**Determination of the strain along [010] under uniaxial stress at which SiGeO4 (Cmmm) attains a prescribed band gap**

The strain along [010] under uniaxial stress at which the band gap of SiGeO4 (Cmmm) attains 2.539 eV, to within 0.010 eV, is to be determined. For this purpose, calculations are carried out with PBE using VASP. The settings open to calculation are restricted to 0, +1, +2 and +3 %.

A first calculation is made at 0 %, giving 2.696 eV.

A value that is too high was obtained in the first run, which used the end point of the range of settings. The remaining settings all lie on one side of it, and +2 % is taken next. It gives 2.536 eV.

The tolerance is thereby met, and no further runs are needed.